**Finding a target density of states near the Fermi level among crystals of space group P-6m2**

In this exercise I search 14 crystals of space group P-6m2 for a density of states near the Fermi level of 0.273 states/eV per atom, within 0.030 states/eV per atom, calculating one candidate at a time with rSCAN in VASP. The crystal structures come from an earlier relaxation with r2SCAN.

The following table gives the known mean atomic mass of every candidate.

```
candidate	mean atomic mass (u)
NiCu2Sn	76.1
ZrTiN2	41.8
TaNbC2	74.5
Be3InAs2P	46.1
Cd3BiAs2N	101.4
TaNbB2	73.9
Cu2AuSn	110.7
Cu2AgSn	88.4
Be3InSb2P	59.5
TaNbGe2	104.8
TaNbSi2	82.5
Be3InBi2P	84.4
InNi2Ag3	92.6
In2CuGeO6	46.2
```

For crystals of space group P-6m2, a higher mean atomic mass has mostly gone with a higher density of states near the Fermi level in earlier results, and this guides my choice. My first calculation is for TaNbSi2, which gives 0.810 states/eV per atom. Too high. The next candidate should have a lower mean atomic mass, so I pick ZrTiN2 (41.8 u), which gives 0.279 states/eV per atom. With this result I have found the crystal I was looking for.